# Searching crystals of two elements for a target maximum zone-centre phonon frequency without LO shift

Which of 10 crystals of two elements has a maximum zone-centre phonon frequency without LO shift of 306.1 cm⁻¹, within 10.0 cm⁻¹? Candidates were calculated one after another with WC in SIESTA 5.4.2.

For every candidate, the mean atomic mass is available beforehand, as listed below.

| candidate | structure | mean atomic mass (u) |
|---|---|---|
| InAg3 | Cu3Au type | 109.61 |
| ZnAg3 | Cu3Au type | 97.25 |
| SnSb | P4/mmm | 120.23 |
| Ni3Ru | Cu3Au type | 69.29 |
| GeTe | R3m | 100.11 |
| CoSi | P2_13 | 43.51 |
| ZrN | rock salt | 52.62 |
| SnTe | rock salt | 123.16 |
| Na3Sb | P6_3/mmc | 47.68 |
| InTe | Pnnm | 121.21 |

Guided by earlier results for crystals of two elements, candidates were chosen on the basis that a higher mean atomic mass mostly goes with a lower maximum zone-centre phonon frequency without LO shift among them.

The first candidate, SnTe, gives a maximum zone-centre phonon frequency without LO shift of 36.5 cm⁻¹. Next, Na3Sb was chosen for its lower mean atomic mass of 47.68 u, since the previous value was too low. It yields 204.8 cm⁻¹. With the value below the target, we turned to CoSi, whose mean atomic mass is lower at 43.51 u, giving 441.1 cm⁻¹. With the results in hand and the search rule applied, the wanted crystal is expected to have a mean atomic mass between 43.51 u and 47.68 u. Among the candidates not yet tried, none lies in that range, and the search therefore ends here. The closest value was found for Na3Sb, namely 204.8 cm⁻¹.